Strain along [0001] under uniaxial stress required for a given mean nearest-neighbour distance of GaAlN2 (P3m1)

The question is which strain along [0001] under uniaxial stress brings the mean nearest-neighbour distance of GaAlN2 (P3m1) to 1.913 Å, within 0.001 Å. It is answered by PBEsol calculations carried out with VASP. Runs are available at -1, 0, +1 and +2 % and at no intermediate or further settings.

The first run, at 0 %, gives 1.911 Å. So far the result is too low. From physics, stretching a crystal usually moves its atoms apart. Accordingly, +2 % was run next, and it gave 1.921 Å. The target lies between the results at 0 % and +2 %, so the next run is at +1 %, between them. It gives 1.917 Å. Neither 0 % nor +1 % gives a result within the tolerance, although 1.913 Å lies between the two, and no setting lies between them. Of the two, 0 % is closer, with 1.911 Å. A linear estimate puts the target at about +0.3 %.

The table below records each of the runs described above in the sequence in which they were carried out.

```
strain (%)	mean nearest-neighbour distance (Å)
0	1.911
2	1.921
1	1.917
```